Screening of crystals that contain aluminium for a given elastic constant C33

Calculations with SevenNet-0+D3(BJ) in SevenNet are made for one candidate at a time to find which of 12 crystals that contain aluminium has an elastic constant C33 of 217.5 GPa to within 10.0 GPa. Starting point: mean nearest-neighbour distance per candidate, from earlier calculations.

| candidate | structure | mean nearest-neighbour distance (Å) |
|---|---|---|
| AlGaIn2Se6 | P-6m2 | 2.5666 |
| AlGa4P5 | R3m | 2.3556 |
| Al2Ga2SbAs3 | R3m | 2.4657 |
| LaYAlGaO6 | R3 | 1.9969 |
| YScAlN3 | P3m1 | 2.2103 |
| GaAlAs2 | R3m | 2.4528 |
| YScAl2O6 | P-3m1 | 1.9247 |
| AlGa2InSbAs3 | R3m | 2.5125 |
| Al4TeSe2S | P3m1 | 2.4606 |
| AlInCu2O4 | P-3m1 | 1.9080 |
| AlIn3O6 | R3 | 2.0076 |
| AlGaIn2O6 | R-3 | 1.9691 |

Among crystals that contain aluminium, a larger mean nearest-neighbour distance has mostly gone with a lower elastic constant C33 in earlier results, and the search uses this to choose the next candidate.

1. The first candidate is AlInCu2O4. Its elastic constant C33 comes out as 480.2 GPa.
2. Too high. Moving to a larger mean nearest-neighbour distance, GaAlAs2 (2.4528 Å) is calculated and yields 119.4 GPa.
3. Linear estimate from the last two points: mean nearest-neighbour distance about 2.3047 Å. The closest remaining candidate is AlGa4P5, at 2.3556 Å, which yields 126.3 GPa.
4. Too low. Moving to a smaller mean nearest-neighbour distance, AlIn3O6 (2.0076 Å) is calculated and yields 212.6 GPa.

This crystal meets the target, and no further candidates need to be checked.